Matching a wanted elastic constant C11 within a set of crystals of space group I4/mmm

The task is to find, among 11 crystals of space group I4/mmm, one whose elastic constant C11 is 155 GPa, within 10 GPa. Candidates are calculated one after another with PET-OMAD-S in UPET 0.3.1.

We start from the volume per atom of each candidate, known from earlier calculations:

```
candidate,volume per atom (Å³)
MoSi2,13.28
In2AgSn2,23.84
AgAuSn,19.70
La3Te2S,30.00
Hg5Te4Se,26.30
Sn4PbS5,24.04
NbPd3,14.98
AlAg8,16.43
Ta3W2C5,10.68
Ca2ZnN2,15.62
Ti2MoN3,9.51
```

Among crystals of space group I4/mmm, a larger volume per atom has mostly gone with a lower elastic constant C11 in earlier results, and this guides which candidate we try.

First up is Ti2MoN3, which gives 440 GPa. That result is too high, so a crystal with a larger volume per atom comes next: AgAuSn, whose volume per atom is 19.70 Å³. It gives 108 GPa. From the last two results, a linear estimate places the target at a volume per atom of about 18.26 Å³. Among the candidates left, AlAg8 with 16.43 Å³ is nearest. It gives 174 GPa. The search comes up empty this time. Every result so far, together with the rule we followed, points to a volume per atom between 16.43 Å³ and 19.70 Å³ for the wanted crystal. Yet no untried candidate has a value in that window. AlAg8 came closest, with 174 GPa.